Objective: find the pressure at which the lattice parameter a of ScNbFe4 (P-6m2) reaches 4.84 Å, within 0.01 Å. Method: PBE calculations in GPAW. The set of permitted settings is 0, 2.5, 5 and 7.5 GPa. Runs outside this set are not possible.

The search starts at 0 GPa, which gives 4.89 Å.
Pressure usually shortens the lattice parameters. With the value too high, this points to 2.5 GPa as the next setting. Result: 4.86 Å.
From a straight line through the two latest results, the target falls at roughly 4.2 GPa. The closest available setting is 5 GPa. It yields 4.84 Å.
This is within tolerance of the target, and the search ends.